The task is to identify, among 10 crystals that contain silicon, one with an effective hole mass of 0.23 mₑ within 0.05 mₑ. Calculations with PBE in GPAW are carried out for one candidate at a time. The table below records the minimum direct gap of the candidates, taken from earlier calculations.

| candidate | structure | minimum direct gap (eV) |
|---|---|---|
| Si3Sn | P3 | 0.4 |
| Si5GeSnC5 | R3 | 2.2 |
| Si3SnO8 | P2/m | 2.7 |
| Si4GeSn | Imm2 | 0.3 |
| Si3Ge7 | Cm | 0.6 |
| Si2Ge | C2/c | 0.5 |
| NbSi2BiO8 | I-4m2 | 1.0 |
| SiGe3O8 | P2/m | 1.8 |
| SiGeSn4O8 | P3m1 | 1.5 |
| SnSiO4 | P-42_1m | 1.8 |

The choice among the candidates draws on earlier results for crystals that contain silicon, in which those with a larger minimum direct gap mostly also have a larger effective hole mass.

1. The search started from SiGeSn4O8, for which the calculated effective hole mass is 0.97 mₑ.
2. The last result is too high, so a crystal with a smaller minimum direct gap was taken next: Si3Sn, with a minimum direct gap of 0.4 eV. It gave 0.19 mₑ.

This identifies the crystal sought, and no further candidates need to be examined.